This brief searches 8 crystals of three elements for an elastic constant C12 of 39.2 GPa within 1.0 GPa. Candidates are calculated one by one with PBEsol in Quantum ESPRESSO 7.5. Earlier calculations supply the volume per atom for the candidates, tabulated here.

```
candidate  structure  volume per atom (Å³)
Al4Sb3As        P3m1                27.523
Ca4PdSe6        R-3c                23.705
GaB2P3          P3m1                14.122
ZrHfO4        I4_1/a                10.991
Ba2SrCl6       P-62m                26.781
CdHgS2           R3m                25.137
B2TeC          I-42d                11.341
Sr6GeO8        Fm-3m                16.492
```

Earlier results for crystals of three elements show that those with a larger volume per atom mostly have a lower elastic constant C12, which guides the choice.

Starting with ZrHfO4, the calculated elastic constant C12 is 134.3 GPa. As the value is above the target, Al4Sb3As is chosen next for its larger volume per atom of 27.523 Å³. It yields 38.7 GPa. That matches the target of 39.2 GPa within the tolerance, so this is the crystal looked for, found after two runs.